## Screening crystals of three elements for a target minimum direct gap

Calculations with HSE06@PBE in GPAW are used to identify which of 17 crystals of three elements has a minimum direct gap of 1.50 eV, within 0.20 eV. The candidates are treated one at a time. All values refer to crystal structures that had been relaxed with r2SCAN in an earlier step. Prior to the search, the mean atomic mass of each candidate is known. These values are given below.

```
candidate	structure	mean atomic mass (u)
Cd2P3I	C2/c	74.11
ZnGeO3	R-3	37.20
LuBO3	R-3c	46.76
Al3InO6	Cm	29.18
Mg2SnS3	P-3m1	43.92
Li2HN	R3m	7.22
ZrHfO4	C2/m	55.62
AlIn2As3	P3m1	80.23
HfWO5	C2	63.19
GaIn4P5	Imm2	68.39
InAlSb2	I-42d	96.33
Na3SbSe4	I-43m	63.33
Cd2TeSe	R3m	107.85
Ru2SiGe	P2_1	75.71
Ga2PbTe4	Cccm	122.44
Tl2CO3	P6_3/mcm	78.13
Mg4Se3S	P-6m2	45.77
```

Within crystals of three elements, earlier results show a smaller minimum direct gap mostly accompanying a higher mean atomic mass, which guides the selection.

The search begins with ZrHfO4, which gives 6.29 eV. With the value too high, Ga2PbTe4 is chosen next for its higher mean atomic mass of 122.44 u. Its result is 1.38 eV. This identifies the crystal sought, after two runs.